The question is which of 13 crystals of space group R3m reaches an elastic constant C12 of 46.35 GPa, within 4.00 GPa. We answer it by calculating one candidate after the other with PET-OMat-S in UPET 0.3.1.

We start from values of volume per atom that were already calculated for every candidate:

| candidate | volume per atom (Å³) |
|---|---|
| Al3Ga4N7 | 11.276 |
| Zn3Cd2TeS4 | 24.154 |
| AlGa4P4N | 18.728 |
| ZrWMoC2 | 12.896 |
| Ga3In4Sb6As | 32.742 |
| Ge7Sn3 | 27.705 |
| Ta3VWC5 | 10.672 |
| In4CdP4S | 26.436 |
| Al2Ga2SbAs3 | 25.233 |
| InNi2BiSb2 | 22.147 |
| InPd2BiSb2 | 24.410 |
| Co2IrRuSi8 | 14.184 |
| CdNiSe2 | 23.762 |

To choose the next candidate, we use a trend seen in earlier results for crystals of space group R3m: where the volume per atom is larger, the elastic constant C12 is mostly lower.

We begin with Co2IrRuSi8, for which the calculation gives 106.49 GPa. The result is above the target. We therefore try InNi2BiSb2, with a larger volume per atom of 22.147 Å³, and obtain 52.97 GPa. By a straight-line estimate, we want a volume per atom of about 23.132 Å³. The remaining candidate closest to this is CdNiSe2, at 23.762 Å³, and it gives 48.27 GPa. This value is within the tolerance, so this crystal is the one we wanted.